### Picking out a crystal with the right formation energy from crystals that contain niobium

Our goal is a crystal with a formation energy of -0.970 eV/atom, within 0.100 eV/atom, chosen from 12 crystals that contain niobium. The calculations use PBE in VASP, and we run them for one candidate at a time.

Earlier calculations give us the mean nearest-neighbour distance of every candidate. These values are collected in the following table.

| candidate | mean nearest-neighbour distance (Å) |
|---|---|
| NbV3O8 (P2/m) | 1.9234 |
| Nb2CoRu (P4/mmm) | 2.6871 |
| KNbO3 (R3m) | 2.0709 |
| NbSiAs (P4/nmm) | 2.6185 |
| ZrHfNb3N5 (Imm2) | 2.2196 |
| Nb4CN3 (Pmm2) | 2.2324 |
| ZrTi2NbB8 (Cmmm) | 1.9803 |
| KLiTaNbO6 (R3) | 1.9992 |
| TiNbGe2 (Cmmm) | 2.6256 |
| NbAlTe2 (P-3m1) | 2.8996 |
| Rb2TaNbO6 (Fm-3m) | 2.2031 |
| Li2NbCo3O8 (R-3m) | 1.9307 |

Earlier results for crystals that contain niobium show that those with a larger mean nearest-neighbour distance mostly have a higher formation energy as well. We can use this to guide our choice among the candidates. To begin, we calculate NbAlTe2 and obtain a formation energy of -0.088 eV/atom. The result is above the target. Moving to a smaller mean nearest-neighbour distance leads to NbSiAs, whose mean nearest-neighbour distance is 2.6185 Å. The calculation gives -0.605 eV/atom. Since the value exceeds the target, the next candidate should have a smaller mean nearest-neighbour distance. The calculation for ZrHfNb3N5, whose mean nearest-neighbour distance is 2.2196 Å, gives -1.313 eV/atom. Too low, so next comes Nb4CN3 with a larger mean nearest-neighbour distance of 2.2324 Å, giving -1.016 eV/atom. Because this result is within the tolerance, this crystal is the one we were looking for.